# Control of in-plane stress in ZrHf3O8 (Pmm2) by biaxial strain in the (001) plane

We seek the biaxial strain in the (001) plane for which the calculated in-plane stress of ZrHf3O8 (Pmm2) equals -4.987 GPa within 0.900 GPa. All runs use PET-OMat-S in UPET. Only the settings -1.6, -0.8, +0.8 and +1.6 % can be computed.

Starting at +0.8 %, the calculation gives 4.402 GPa.

The value so far is too high. Since more stretching needs more tensile stress, the next setting is -1.6 %, which gives -9.331 GPa.

A straight line through the last two runs reaches the target at about -0.84 %. The nearest available setting is -0.8 %, which gives -4.561 GPa.

This is within the tolerance, so the search ends.